The goal here is to find, among 12 films with (110) faces, one with an ionisation energy of 7.93 eV, within 0.10 eV. Candidates were calculated one after another with PBEsol in GPAW.

Earlier calculations give the following values of band gap for the candidates.

```
candidate          crystal structure                     film  band gap (eV)
CdF2(110)                   fluorite                   21.0 Å            2.7
ZnSnSbAs(110)                      –   9 Å, As at the surface            0.3
LuNbO4(110)                 I4_1/amd                    5.0 Å            3.7
ZrGeTe4(110)                  Cmc2_1                   11.5 Å            0.5
ZnCdTeSe(110)                      –   9 Å, Se at the surface            1.3
InAlN2(110)                   P4/mmm                    6.6 Å            0.2
BaPbTe2(110)                       –  10 Å, Pb at the surface            0.8
RbInS2(110)                    I-42d                    5.2 Å            2.7
HfSiO4(110)                 I4_1/amd                    4.6 Å            4.0
Cs2Ga2Br3Cl3(110)               Fmm2                   11.3 Å            0.8
Ga2BiSb(110)                       –   9 Å, Sb at the surface            0.3
CaCl2(110)                  fluorite                    4.7 Å            4.8
```

Within films with (110) faces, the band gap and the ionisation energy have mostly risen together in earlier results: a larger band gap, a higher ionisation energy. That helps decide where to look.

A first calculation for CdF2(110) yields an ionisation energy of 7.36 eV. The result lies below the target. We therefore moved to a larger band gap and tried LuNbO4(110) (3.7 eV), which gives 7.44 eV. Below the target, so the search turns to a larger band gap. For HfSiO4(110), with a band gap of 4.0 eV, the result is 7.86 eV. This crystal meets the target of 7.93 eV and is the one we wanted. The search took three runs.